Goal for Ga5InN6 (Cm): find the biaxial strain in the (001) plane at which its mean nearest-neighbour distance reaches 1.9735 Å, within 0.0005 Å. We calculate this with SevenNet-0 in SevenNet. The available settings are limited to -1, -0.5, 0, +0.5 and +1 %, and the answer must be sought among these.

Run 1 at 0 % gives 1.9762 Å. With the value too high and knowing that stretching a crystal usually moves its atoms apart, we step over to −1 %. That run gives 1.9711 Å. From a straight line through the two latest results, the target should be near −0.53 %. At −0.5 %, the closest option, the result is 1.9737 Å. This falls within the tolerance of the target, and the search ends after three runs.